This section searches 11 crystals that contain magnesium for a band gap of 2.08 eV, with a tolerance of 0.10 eV. Each candidate is calculated in turn with HSE06@PBE using GPAW 26.7.0. The crystal structures used in these calculations had previously been relaxed with PBEsol. Each candidate's mean atomic mass is known in advance and appears in the following table.

```
candidate,structure,mean atomic mass (u)
MgZnAsF,P3m1,46
Mg2ZnO3,Pmmm,27
MgTe2,Pa-3,93
Mg3CdTe4,Cm,87
MgZnO2,Pmc2_1,30
MgGe3O4,P2_1/m,38
MgZn3O4,Cm,36
Mg2P2O7,C2/m,20
Mg6Zn4CdHgO12,P1,38
MgZnHg2Se4,Pmm2,101
Mg2TeSe,P-4m2,64
```

Within crystals that contain magnesium, earlier results link a higher mean atomic mass to a smaller value of band gap in most cases. The candidates are chosen accordingly. The first candidate is Mg2TeSe, with a band gap of 2.76 eV. The result lies above the target. The search therefore moves to Mg3CdTe4, whose mean atomic mass is higher at 87 u, and obtains 2.61 eV. Because the result is too high, MgTe2 is calculated next. Its mean atomic mass of 93 u is higher, and it yields 1.69 eV. Taken together with the rule that guided the search, the results so far place the mean atomic mass of the wanted crystal between 87 u and 93 u. None of the untried candidates has a mean atomic mass in that interval, so the search ends here after three runs. The closest result was that of MgTe2, at 1.69 eV.